At which strain along [010] under uniaxial stress does SiSnPbC (Pmm2) have a density of 6.746 g/cm³, within 0.009 g/cm³? Calculations with rev-vdW-DF2 in VASP provide the answer. Runs exist for -2, -1, 0, +1 and +2 % and for no other settings, so the question has to be answered on this grid.

At 0 %, the starting point, the result is 6.701 g/cm³.

As stretching a crystal usually lowers its density, and the present value is too low, the search moves towards -2 %. With this setting we obtain 6.800 g/cm³.

A linear estimate based on the last two runs places the target at roughly -0.9 %. At -1 %, the closest setting we can use, the result is 6.749 g/cm³.

With this value inside the tolerance, the search is complete after three runs.